Our search covers 11 crystals of space group P3m1 that contain carbon. The target is an elastic constant C44 of 181 GPa with a tolerance of 6 GPa. Each step is one calculation with MACE-MPA-0 in MACE 0.3.16.

For every candidate, the formation energy is already known from earlier calculations. Here they are.

| candidate | formation energy (eV/atom) |
|---|---|
| Ge3Pb2C | 0.55 |
| Si5Ge5C2 | 0.31 |
| V3Ge2Sn2C3 | 0.51 |
| Ta4NbVC2N4 | −0.75 |
| VGaGeC | 0.22 |
| V4GeSnC4 | 0.14 |
| Zr3Ta2CrC6 | −0.63 |
| HfTaNbC3 | −0.77 |
| TaVMoC3 | −0.31 |
| Ti4WMo3C4N4 | −0.62 |
| Al5Ga5As2C6 | 0.20 |

Earlier results for crystals of space group P3m1 that contain carbon show that those with a higher formation energy mostly have a lower elastic constant C44. We use this to guide the choice. The search opens with HfTaNbC3, whose elastic constant C44 turns out to be 229 GPa. Too high. To bring the value down, we move to a higher formation energy. The next candidate is TaVMoC3 with −0.31 eV/atom, and it gives 177 GPa. We are now within the tolerance, so this is the crystal the search was meant to find.